What pressure brings the mean nearest-neighbour distance of CaZn2Sb2 (P-3m1) to 2.8173 Å, within 0.0010 Å? This was settled by calculations with SevenNet-0, using SevenNet. Only 0, 0.5, 1 and 1.5 GPa are available as settings for these runs.

The first run, at 0 GPa, gave 2.8259 Å.

So far the value is too high. The next setting, 0.5 GPa, was picked on the side indicated by the fact that pressure usually brings the atoms closer together, and it gave 2.8174 Å. The target of 2.8173 Å is met within the tolerance, so no further runs were needed.